The target is a lattice parameter c of 11.66 Å ± 0.04 Å for TiWSe2S2 (P3m1). The required pressure is found from rev-vdW-DF2 runs in Quantum ESPRESSO 7.5. Calculations are available only at 0, 1.5, 3 and 6 GPa.

A first calculation at 3 GPa yields 11.76 Å.

Because pressure usually shortens the lattice parameters, a value that is too high points to 6 GPa. It gives 11.54 Å.

Between the adjacent settings 3 GPa and 6 GPa, the result crosses the target of 11.66 Å without either falling within tolerance. 3 GPa is closest, with 11.76 Å. Linear interpolation gives about 4.4 GPa.